Goal: find the thickness of a film with (11-20) faces that brings the mean nearest-neighbour distance of MgB2 (P6/mmm) to 1.9327 Å within 0.0030 Å, using SevenNet-0 calculations in SevenNet. For this check, calculations are possible at 6.1, 7.6, 9.1 and 10.6 Å only, and I cannot add intermediate settings.

The first run, at 9.1 Å, gives 1.9468 Å.
Too high. A single run gives no direction, so I added a run at 10.6 Å and got 1.9572 Å.
Moving that way took the result further from the target. At 7.6 Å, on the other side, I get 1.9347 Å.
This value is acceptable, and I stopped the search.